### A wanted formation energy and where to find it among crystals of space group Amm2 that contain phosphorus

We now ask which of 12 crystals of space group Amm2 that contain phosphorus has a formation energy of -0.36 eV/atom, within 0.05 eV/atom, calculating the formation energy for one candidate at a time with LDA in SIESTA 5.4.2. We already know the mean atomic mass of all the candidates, and it is given in the following table.

\begin{tabular}{lr}
\hline
candidate & mean atomic mass (u) \\
\hline
Ga4SbP3 & 62 \\
Al4As3P & 45 \\
Ga4As3P & 67 \\
In2W2SiP & 109 \\
In4As3P & 89 \\
AgSbPCl & 74 \\
SiPN3 & 20 \\
MoPN3 & 34 \\
In2W2GeP & 117 \\
TiPN3 & 24 \\
GePN3 & 29 \\
Sc2ZrRu3P3 & 64 \\
\hline
\end{tabular}

For crystals of space group Amm2 that contain phosphorus, earlier results suggest that the mean atomic mass and the formation energy tend to rise together: a higher mean atomic mass mostly comes with a higher formation energy. This helps us choose among the candidates.

Beginning with MoPN3, we find a formation energy of -0.80 eV/atom. To raise the result, a candidate with a higher mean atomic mass is selected: Sc2ZrRu3P3 (64 u), giving -1.28 eV/atom. The result for Sc2ZrRu3P3 moved away from the target, against the rule of thumb, so the mean atomic mass is evidently not all that counts. We nevertheless continue the search. As the last result is too low, we pick In2W2GeP, whose mean atomic mass of 117 u is higher, and find 0.06 eV/atom. The straight line through the two most recent results reaches the target at a mean atomic mass of about 100 u. Choosing the nearest remaining crystal, In2W2SiP with 109 u, we find 0.03 eV/atom. Since the result is too high, AgSbPCl comes next. Its mean atomic mass of 74 u is lower. The calculation gives -0.23 eV/atom. As the last result is too high, we pick Ga4As3P, whose mean atomic mass of 67 u is lower, and find -0.34 eV/atom. The result lies close enough to the target of -0.36 eV/atom, and this crystal is therefore the one sought.